How the share of Sr replaced by Ca was adjusted to set the bulk modulus of Sr6GeSnO2 (P4/mmm)

For Sr6GeSnO2 (P4/mmm), we looked for the share of Sr replaced by Ca at which the bulk modulus was 58.46 GPa, give or take 0.50 GPa. We ran PBEsol in the unnamed plane-wave code at one setting after another. We restricted ourselves to 16.7, 66.7, 83.3 and 100 %, because no calculations could be carried out at any other setting.

At 66.7 %, the first calculation gave 56.68 GPa. We were below the target and did not yet know the direction, so we tested 83.3 %. The result was 58.80 GPa. This was within the tolerance, so the search stopped here.